## Finding the biaxial strain in the (0001) plane at which GaCuO2 (P6_3/mmc) reaches a target density

Calculations with MACE-MPA-0+D3(BJ) in MACE 0.3.16 were used to determine the biaxial strain in the (0001) plane at which GaCuO2 (P6_3/mmc) attains a density of 6.136 g/cm³, within 0.010 g/cm³. Within this study, runs can be made at -0.8, 0, +0.8 and +1.6 % and at no other setting.

We started at +1.6 %, which gives 5.989 g/cm³. At this stage the result was too low. It is known that stretching a crystal usually lowers its density, so +0.8 % was chosen next, giving 6.064 g/cm³. At 0 %, the setting closest to the linear estimate of +0.03 %, the result is 6.140 g/cm³. Since this result is within the tolerance, no further runs were needed. In total, the search took three runs.

In the following table, the runs are collected in the order in which they were carried out.

```
strain (%)	density (g/cm³)
1.6	5.989
0.8	6.064
0	6.140
```